### Selecting crystals that contain magnesium by mean nearest-neighbour distance

Among 11 crystals that contain magnesium, the one sought has a mean nearest-neighbour distance of 2.18 Å, allowing 0.04 Å. Its mean nearest-neighbour distance is obtained candidate by candidate with r2SCAN in the unnamed plane-wave code.

Known values of mean atomic mass for all candidates are listed below.

<table>
<tr><th>candidate</th><th>mean atomic mass (u)</th></tr>
<tr><td>Mg2GaCuSe4 (I-42m)</td><td>62.2</td></tr>
<tr><td>Mg2ZrHfO6 (P4/mmm)</td><td>41.4</td></tr>
<tr><td>BaMgTi2O6 (R3m)</td><td>35.3</td></tr>
<tr><td>MgSn3O4 (P-1)</td><td>55.6</td></tr>
<tr><td>MgGe2O5 (Cmcm)</td><td>31.2</td></tr>
<tr><td>Mg4BeCdTe6 (Cm)</td><td>82.0</td></tr>
<tr><td>Mg2Cd3Sn3O8 (C2)</td><td>54.4</td></tr>
<tr><td>La2MgInAg4 (P4/mmm)</td><td>106.1</td></tr>
<tr><td>Mg3Zn2CdSe3S3 (P31m)</td><td>54.1</td></tr>
<tr><td>MgHgS2 (I-42d)</td><td>72.3</td></tr>
<tr><td>Ca4MgGe4Pb3 (P-43m)</td><td>91.4</td></tr>
</table>

In earlier results for crystals that contain magnesium, crystals whose mean atomic mass is higher mostly had a larger mean nearest-neighbour distance. The search follows this rule within the family.

1. For Mg2GaCuSe4, the first candidate, the calculation gives 2.46 Å.
2. Too high a value calls for a lower mean atomic mass. The candidate Mg2ZrHfO6, with 41.4 u, is calculated next and gives 2.20 Å.

With this result, the crystal sought has been found, and the search stops after two runs.